For Al2Ga (CdI2 type), the strain along [0001] under uniaxial stress is varied until the minimum optical phonon frequency is within 1 cm⁻¹ of 68 cm⁻¹. All runs use PBE in GPAW. No runs are provided outside the set -1.5, 0, +1.5 and +3 %.

The first run, at 0 %, gives 63 cm⁻¹. The value is below the target, and the direction of change is not yet known. A second run at +1.5 % gives 58 cm⁻¹. A linear estimate based on the last two runs gives -1.5 %. The closest available setting is -1.5 %. It yields 68 cm⁻¹. The result matches 68 cm⁻¹ within the tolerance. The search ends after three runs.